## Exercise: finding a target band gap among crystals of space group I-4

Among 11 crystals of space group I-4, which one has a band gap of 1.709 eV, to within 0.090 eV? Each candidate is calculated in turn with r2SCAN+rVV10, using VASP 6.6.1. Each crystal structure was first relaxed with PBEsol, and the calculations were then performed on the relaxed structures.

We already know the mean atomic mass of all the candidates. The values are listed below.

| candidate | mean atomic mass (u) |
|---|---|
| CaIn2Te4 | 111.45 |
| AlInAg2Te4 | 108.49 |
| AlGaIn2Sb4 | 101.67 |
| BaSrTiSnO6 | 48.75 |
| YV2InO8 | 36.13 |
| AlGaIn2N4 | 47.80 |
| MgZn4S5 | 44.61 |
| HfSnSe4 | 102.18 |
| HfSnS4 | 70.91 |
| SiGeSn2O8 | 38.84 |
| HfSnTe4 | 134.60 |

To guide the choice, we rely on earlier results for crystals of space group I-4: where the mean atomic mass is higher, the band gap is mostly smaller. For YV2InO8, the first candidate, the calculated band gap is 2.417 eV. Since the value is too high, we try HfSnS4, whose mean atomic mass is higher at 70.91 u. The result is 1.855 eV. The value lies above the target, and the next choice is therefore AlGaIn2Sb4, with a higher mean atomic mass of 101.67 u. Its result is 0.672 eV. Over three runs, no crystal matched. Taking the results and the search rule together, the mean atomic mass of the crystal sought ought to lie between 70.91 u and 101.67 u. No candidate left untried has a value in that range, so the search ends here. The best result was 1.855 eV, for HfSnS4.